## Results of the formation energy search over crystals of space group P-6m2

Among 10 crystals of space group P-6m2, I looked for one with a formation energy of −0.981 eV/atom, within 0.030 eV/atom, calculating one at a time with HSE06 in the unnamed plane-wave code.

Here is the mean nearest-neighbour distance for each candidate, taken from earlier calculations:

```json
[
  {"candidate": "Nb4VC2N3", "mean nearest-neighbour distance (Å)": 2.1808},
  {"candidate": "RuMoGe", "mean nearest-neighbour distance (Å)": 2.5496},
  {"candidate": "Ta7NbN8", "mean nearest-neighbour distance (Å)": 2.1965},
  {"candidate": "Ti5C2N3", "mean nearest-neighbour distance (Å)": 2.1462},
  {"candidate": "NbRuGe", "mean nearest-neighbour distance (Å)": 2.5886},
  {"candidate": "Zr5C2N3", "mean nearest-neighbour distance (Å)": 2.3210},
  {"candidate": "W3Mo2C5", "mean nearest-neighbour distance (Å)": 2.1842},
  {"candidate": "InAg6Sn", "mean nearest-neighbour distance (Å)": 2.9633},
  {"candidate": "Nb4MoC2N3", "mean nearest-neighbour distance (Å)": 2.2031},
  {"candidate": "Ir3Ru3W2", "mean nearest-neighbour distance (Å)": 2.6831}
]
```

For crystals of space group P-6m2, previous results suggest that the mean nearest-neighbour distance and the formation energy mostly rise together. Candidates with a larger mean nearest-neighbour distance should therefore have a higher formation energy, and I chose on that basis.

Starting with RuMoGe, I got a formation energy of −0.194 eV/atom.

With the result too high, Ti5C2N3 came next because of its smaller mean nearest-neighbour distance (2.1462 Å). It gave −0.979 eV/atom.

Since this is within the tolerance, this crystal is the answer, found after two runs.